Here's the question: at which biaxial strain in the (001) plane does the mean nearest-neighbour distance of CsSn2Cl5 (I4/mcm) reach 2.781 Å, to within 0.001 Å? We answer it with PBE calculations in VASP. Before guessing, remember that the setting can only be -1, 0, +1 and +2 %, because those are the runs we are able to do.

First we try 0 %, which gives 2.788 Å. The result is too high. To find out which way to go, we need a second point, taken at -1 %, and it comes out at 2.792 Å. If the change were linear, the target would be at about +1.7 %. Nearest to that is +2 %, and the run there gives 2.781 Å. So we are within the tolerance of the target and can stop here.

Putting it all together, this table has each run in sequence, first to last.

| strain (%) | mean nearest-neighbour distance (Å) |
|---|---|
| 0 | 2.788 |
| -1 | 2.792 |
| 2 | 2.781 |